### Search across crystals that contain potassium for a given bulk modulus

Target: a bulk modulus of 15.56 GPa, within 3.00 GPa, among 12 crystals that contain potassium. Candidates are calculated sequentially with PBE in VASP. For reference, the table below lists the formation energy of every candidate, taken from earlier calculations.

```
candidate         structure  formation energy (eV/atom)
KSrCl3               P4/mbm                     -2.2702
CsKF2                P4/mmm                     -2.6336
KAgGeF6               F-43m                     -2.2658
K2LiAlF6              Fm-3m                     -3.2083
Cs2KScH6              Fm-3m                     -0.2891
K2Na2PBr               P4mm                     -0.7576
K2InAgCl6             Fm-3m                     -1.3434
KNbAg2S4              I-42m                     -0.7030
KTa2AgO6             P4/mmm                     -2.3316
CsKGaAgF6             F-43m                     -2.4200
KNbO3                   R3m                     -2.5625
KPbCl3     cubic perovskite                     -1.4497
```

In earlier results for crystals that contain potassium, crystals whose formation energy is higher mostly have a bulk modulus that is lower. This trend steers the search. The calculation for KAgGeF6, the first candidate, yields a bulk modulus of 37.56 GPa. The result lies above the target. We therefore move to a higher formation energy and try KPbCl3 (-1.4497 eV/atom), which gives 22.17 GPa. The last two results, joined by a straight line, indicate a formation energy of around -1.0992 eV/atom. The closest candidate still available is K2InAgCl6 (-1.3434 eV/atom). Its result is 27.05 GPa. This goes against expectation: K2InAgCl6 brings the value further from the target, so factors other than the formation energy play a part. The search proceeds. Since the value is too high, K2Na2PBr is tried next because of its higher formation energy of -0.7576 eV/atom. Its result is 15.02 GPa. This crystal meets the target of 15.56 GPa, which concludes the search after four runs.